At which biaxial strain in the (001) plane does the volume per atom of Si7Sn (Pm) come to 22.74 Å³, within 0.02 Å³? We answered this with GFN1-xTB calculations in tblite. Only -1.5, -1, -0.5 and 0 % are available as settings for the runs.

A first calculation at 0 % yields 22.97 Å³.
The current result is too high. Because stretching a crystal usually gives it more volume, the search moved to −0.5 %, which gave 22.86 Å³.
From a straight line through the last two results, the target lies at about −1.05 %. At −1 %, the closest setting, the value is 22.74 Å³.
The result is close enough to 22.74 Å³, so no further runs were needed.